Selection among crystals that contain aluminium by formation energy

The task is to find, among 17 crystals that contain aluminium, one with a formation energy of -0.38 eV/atom ± 0.04 eV/atom. The candidates are calculated one after another with PBEsol in VASP 6.6.1.

Earlier calculations give the following values of mean nearest-neighbour distance for the candidates.

```
candidate            mean nearest-neighbour distance (Å)
Al6Ni5Rh (P4/mmm)                                 2.4901
Y3AlIn2N6 (P31m)                                  2.0682
Mn2Al2SiGe (P4mm)                                 2.4537
AlB5Sb6 (Cm)                                      2.2947
AlTlP2 (R3m)                                      2.4195
Sc2Al3InCu3O12 (Cm)                               1.9210
AlIn2As2P (Cm)                                    2.4598
LuAlIn2 (P4/mmm)                                  3.1073
YAl4Ga3N8 (Pm)                                    1.9211
AlCuAg2 (Cm)                                      2.5956
Al8CoNi4Rh (P2/m)                                 2.4217
Ti4AlGaC2 (P-3m1)                                 2.2779
TiAlNiRu (P4mm)                                   2.5533
Al2GaInP4 (Amm2)                                  2.3819
Al4CoPtIr2 (Cmmm)                                 2.5330
ScAlB2N4 (P-42m)                                  1.7320
AlCuPd2 (Heusler)                                 2.5924
```

Among crystals that contain aluminium, earlier results show a common trend: the larger the mean nearest-neighbour distance, the higher the formation energy, in most cases. This trend directs the search.

We start with AlCuAg2, which gives -0.06 eV/atom.

A candidate with a smaller mean nearest-neighbour distance should bring the value down. The next one is AlTlP2, whose mean nearest-neighbour distance is 2.4195 Å, and it gives -0.14 eV/atom.

A linear estimate places the target near a mean nearest-neighbour distance of 1.8912 Å. The next candidate is Sc2Al3InCu3O12 (1.9210 Å), the closest of those remaining, with a result of -2.25 eV/atom.

Joining the last two results by a straight line gives a mean nearest-neighbour distance of about 2.3628 Å for the target. Among those left, Al2GaInP4 is closest, at 2.3819 Å, and it gives -0.42 eV/atom.

This crystal is the one sought, and the search ends.